# Finding the share of Ca replaced by Sr that gives Ca4InBi (P4mm) the volume per atom we want

At which share of Ca replaced by Sr does Ca4InBi (P4mm) reach a volume per atom of 37.80 Å³, within 0.40 Å³? I worked this out with PBE calculations in VASP. Only 0, 37.5, 50, 87.5 and 100 % are available as settings for these runs.

Starting at 37.5 %, the calculation gave 36.88 Å³.
Since the value was too low and a single run gives no direction, I tried 87.5 % next and got 40.54 Å³.
From a linear estimate through the last two runs, the target should be at about 50 %. At 50 %, the nearest available setting, the result was 37.81 Å³.
With that, the target of 37.80 Å³ is met within the tolerance, and the search is done.